Search for a given minimum direct gap in crystals of space group C222_1

One candidate at a time, r2SCAN runs in VASP look for a crystal among 12 crystals of space group C222_1 with a minimum direct gap of 5.8 eV, within 0.2 eV. The geometries used here were relaxed with PBEsol beforehand.

Below, the mean atomic mass of each candidate, known in advance.

```
candidate  mean atomic mass (u)
SiCO4                        17
SiO2                         20
NaLiAl2O4                    18
TaAl3O7                      34
Ga2InP3                      58
Ga2InAs3                     80
SiGeO4                       27
SnO2                         50
GeO2                         35
Y3TaO7                       51
LaAs3O9                      39
La3TaO7                      65
```

Earlier results for crystals of space group C222_1 show that a higher mean atomic mass mostly goes with a smaller minimum direct gap, which guides the choice.

The search starts with SiCO4, which gives 7.3 eV. The result is too high. Next comes TaAl3O7, whose mean atomic mass is higher (34 u). It gives 3.5 eV. A straight line through the two latest results reaches the target at a mean atomic mass of about 24 u. Next is SiGeO4, the closest left at 27 u, giving 4.8 eV. From the last two results, a straight line points to a mean atomic mass near 22 u. SiO2 is nearest among those left, with 20 u, and gives 6.3 eV. Outcome: none. By the search rule and the results so far, the mean atomic mass should lie between 20 u and 27 u. No remaining candidate has a mean atomic mass in that interval. The nearest value came from SiO2 (6.3 eV).